The goal is a lattice parameter a of 5.159 Å for ZrHfO4 (Pc), within 0.003 Å, by adjusting the pressure. The runs below were done with PBE in the unnamed plane-wave code. Of all the settings one might want, only 0, 1.5, 3 and 4.5 GPa can actually be computed.

The first calculation is at 0 GPa and yields 5.175 Å. So far the result is too high, and because pressure usually shortens the lattice parameters, the search moves to 1.5 GPa. That run gives 5.159 Å. That is within tolerance of the target, so the search stops here.